For 13 crystals that contain niobium, a formation energy of -2.050 eV/atom is sought, within 0.100 eV/atom. One candidate at a time is calculated, using PBEsol in Quantum ESPRESSO 7.5. The mean atomic mass of each candidate is available beforehand. It is shown here.

| candidate | structure | mean atomic mass (u) |
|---|---|---|
| Nb3Ni | Pm-3n | 84.4 |
| NbRu | CsCl type | 97.0 |
| ZrTi2Nb2N5 | R3m | 44.3 |
| K2Li8NbVO10 | P1 | 19.9 |
| TaNbO5 | Pmmm | 50.6 |
| Ta3NbSi4C8 | I-4m2 | 52.8 |
| HfNb2CN2 | I4/mmm | 67.4 |
| Ba2NbPbO6 | P4/mmm | 67.1 |
| Y6TaNbO14 | C2/m | 46.9 |
| Nb2Co3Ir3 | P-4m2 | 117.4 |
| Ba2ScNbO6 | Pmm2 | 50.9 |
| TaNb2N5 | Cmc2_1 | 54.6 |
| KNaTaNbO6 | R3 | 43.2 |

For crystals that contain niobium, earlier results indicate that mean atomic mass and formation energy mostly rise together. The candidates are chosen with this in mind.

1. The search begins with KNaTaNbO6. It gives -2.630 eV/atom.
2. The result is too low. A higher mean atomic mass is therefore sought. Ta3NbSi4C8 is chosen (52.8 u), and it gives 0.218 eV/atom.
3. From a straight line through the last two results, about 45.2 u is expected for the mean atomic mass. ZrTi2Nb2N5 is nearest among those left, with 44.3 u. It gives -1.640 eV/atom.

The search ends without a match. From the results so far and the search rule, the wanted crystal should have a mean atomic mass between 43.2 u and 44.3 u. No untried candidate falls in this range. The closest result was obtained for ZrTi2Nb2N5, at -1.640 eV/atom.